### Finding a target ionisation energy among sheets that contain antimony

Goal: which of 13 sheets that contain antimony has an ionisation energy of 5.307 eV, within 0.060 eV? Ionisation energy calculated one candidate at a time, with r2SCAN in VASP. Note on geometry. Relaxed earlier with PBE, a different method.

Band gap of the candidates, from earlier calculations:

| candidate | band gap (eV) |
|---|---|
| GeSnSb4Te8 | 0.668 |
| BiSbI6 | 2.574 |
| BiSb3Te2Se2S2 | 1.148 |
| Sb2S3 | 1.400 |
| Sb2Te3 | 0.903 |
| BiSbTe3 | 1.014 |
| MnSb2Te2Se2 | 0.765 |
| Ge2Sb2S5 | 0.809 |
| Bi2Sb2Te3SeS2 | 0.850 |
| Bi2Sb4Te3Se6 | 0.949 |
| MgSbS3 | 1.778 |
| BiSb3Te6 | 0.937 |
| BiSb3Te2Se4 | 1.075 |

For sheets that contain antimony, a larger band gap mostly goes with a higher ionisation energy. That is from earlier results. We use it to pick the next candidate.

Started with Sb2Te3. Got 5.072 eV.

Under target, so larger band gap next. Candidate BiSb3Te2Se4, band gap 1.075 eV. Result: 5.799 eV.

From the last two results, a straight line points to a band gap of about 0.959 eV. Ran Bi2Sb4Te3Se6 (0.949 eV): 5.721 eV.

Over target, so smaller band gap next. Candidate BiSb3Te6, band gap 0.937 eV. Result: 5.294 eV.

So this crystal meets the target of 5.307 eV. Search finished after four runs.